The target was a volume per atom of 11.750 Å³ for MgZn3O4 (I-42m), within 0.009 Å³, reached by varying the biaxial strain in the (001) plane. The calculations used PET-OMAD-S in UPET. Runs were possible only at -1.2, 0, +1.2 and +2.4 %.

At 0 %, the first run gave 11.826 Å³.

It is known that stretching a crystal usually gives it more volume. Because the current value was too high, -1.2 % was chosen next. It gave 11.748 Å³.

This was within the tolerance, and the search for 11.750 Å³ ended after two runs.